## Finding a crystal with a set formation energy among crystals of space group F-43m

Task: among 10 crystals of space group F-43m, find one with a formation energy of -0.2619 eV/atom ± 0.0600 eV/atom. Each candidate is calculated separately with PBEsol in the unnamed plane-wave code. Previous calculations provide the mean nearest-neighbour distance for each candidate, shown in the table.

| candidate | mean nearest-neighbour distance (Å) |
|---|---|
| InCuAgPd | 2.73 |
| LiZr4CuS8 | 2.37 |
| InCu4Au | 2.59 |
| LiHf4CuS8 | 2.36 |
| TiCu4Pt | 2.50 |
| LiTi4CuS8 | 2.30 |
| AlAgRhRu | 2.64 |
| MnInAgPd | 2.77 |
| LiCoIrSi | 2.42 |
| LiEuHfWO6 | 2.12 |

Earlier results for crystals of space group F-43m show that those with a larger mean nearest-neighbour distance mostly have a higher formation energy. This guides the choice of candidates.

We start with LiEuHfWO6 and obtain -2.6973 eV/atom.

Too low, so next comes a crystal with a larger mean nearest-neighbour distance: AlAgRhRu, at 2.64 Å. It gives -0.0391 eV/atom.

The linear estimate is a mean nearest-neighbour distance of about 2.60 Å. Of the remaining candidates, InCu4Au comes closest with 2.59 Å, and it gives -0.0286 eV/atom.

Against the rule of thumb, the value for InCu4Au is further from the target. The mean nearest-neighbour distance is clearly not the whole story. Since that is too high, TiCu4Pt, with a smaller mean nearest-neighbour distance of 2.50 Å, is next. Result: -0.2888 eV/atom.

That is the crystal sought. Search complete after four runs.